Selecting a crystal with a target longitudinal speed of sound from crystals of space group R32

We searched 11 crystals of space group R32 for a crystal whose longitudinal speed of sound equals 7.6 km/s to within 0.2 km/s, calculating one candidate at a time with PBEsol in the unnamed plane-wave code.

The mean atomic mass was already known for every candidate and is listed below.

| candidate | mean atomic mass (u) |
|---|---|
| InAg5 | 109.0 |
| AlGaO3 | 28.9 |
| GaInS3 | 56.1 |
| W5Mo3 | 150.9 |
| YAlO3 | 32.8 |
| GaInSe3 | 84.3 |
| InPd5 | 107.8 |
| GaInO3 | 46.5 |
| PtRu5 | 116.7 |
| Al5Mo | 38.5 |
| Al2Ru3Mo3 | 80.6 |

The choice was guided by earlier results for crystals of space group R32, in which a higher mean atomic mass mostly went with a lower longitudinal speed of sound.

1. A first calculation for InAg5 yielded a longitudinal speed of sound of 3.8 km/s.
2. Since the value fell short of the target, the next candidate had a lower mean atomic mass. This was AlGaO3 (28.9 u), which gave 8.6 km/s.
3. The straight line through the previous two results reached the target at a mean atomic mass of about 45.6 u. Among those left, GaInO3 was nearest, at 46.5 u, and its result was 6.5 km/s.
4. A linear estimate from the two most recent results put the target near a mean atomic mass of 37.3 u. The closest remaining candidate was Al5Mo, with 38.5 u, which yielded 7.6 km/s.

With this result, the crystal that was looked for had been found.